The question is what thickness of a film with (100) faces brings the ionisation energy of MgZnO2 (Ama2) to 5.394 eV, give or take 0.001 eV. It is settled by PBE calculations in SIESTA 5.4.2. Calculations are limited to 4.9, 8.2, 11.5 and 14.8 Å.

First run at 4.9 Å: the result is 5.176 eV. Since the first run sat at the edge of the available settings and its value was too low, the remaining settings all lie on one side. Of these, 11.5 Å is tried next and gives 5.397 eV.

With the target between the results at 4.9 Å and 11.5 Å, the run at 8.2 Å comes next and gives 5.394 eV. This is close enough, and the search ends.